We search 9 crystals of space group Cm that contain sulfur for one with a minimum direct gap of 1.65 eV within 0.03 eV, calculating minimum direct gap with r2SCAN+rVV10 in VASP for one candidate at a time. All structures had been relaxed with PBE+D3(BJ) prior to these calculations.

The candidates and their known mean atomic mass:

```
candidate   mean atomic mass (u)
Ga6Se5S                       70
ZnSnS2                        62
Al6Se5S                       49
W2MoSe2S4                     83
ZrHf2Se4S2                    92
Mo2TeS3                       69
CdSnS2                        74
In6Se5S                       93
W4SeS7                        87
```

For crystals of space group Cm that contain sulfur, a smaller minimum direct gap is mostly found together with a higher mean atomic mass, according to earlier results. Candidates are chosen accordingly.

Starting with In6Se5S, the minimum direct gap is 0.77 eV. The value falls short of the target. Al6Se5S, whose mean atomic mass is lower at 49 u, is calculated next. It gives 1.82 eV. The next candidate, ZnSnS2, has a higher mean atomic mass of 62 u, chosen because the last result was too high. Its result is 1.67 eV. With this result, the crystal matching the target of 1.65 eV is found.